On the biaxial strain in the (0001) plane required for a given band gap of CsMgCl3 (P6_3/mmc)

The question considered here is which biaxial strain in the (0001) plane gives CsMgCl3 (P6_3/mmc) a band gap of 5.822 eV, to within 0.004 eV. It is answered with r2SCAN+D4 calculations carried out in VASP. The geometries were not optimised in this step, having previously been relaxed with PBE. The set of settings at which calculations were possible is limited to -0.5, 0, +0.5 and +1 %.

At 0 %, the initial run yields 5.883 eV. Being too high, the first value calls for a second run, since the appropriate direction cannot be inferred from one result. At +0.5 %, the value is 5.853 eV. The last two results, joined by a straight line, indicate a setting of about +1.02 %. The next run uses the closest available value, +1 %, and gives 5.823 eV. The result is therefore within the tolerance, and the search concludes.

The complete sequence of runs is given in the table that follows, beginning with the earliest.

```
strain (%)	band gap (eV)
0	5.883
0.5	5.853
1	5.823
```